# Finding the biaxial strain in the (11-20) plane that gives Mg2TeS (P3m1) a chosen volume per atom

We want to know at which biaxial strain in the (11-20) plane the volume per atom of Mg2TeS (P3m1) reaches 27.2 Å³, within 0.1 Å³. We answer this with PET-OMAD-S calculations in UPET. Runs are available at -2.4, -1.2, 0, +1.2 and +2.4 % and at no other settings.

The first run, at +1.2 %, gives 27.8 Å³. The value obtained so far is too high. Since stretching a crystal usually gives it more volume, the next run uses -1.2 %, which gives 27.2 Å³. With this result inside the tolerance, we stop after two runs.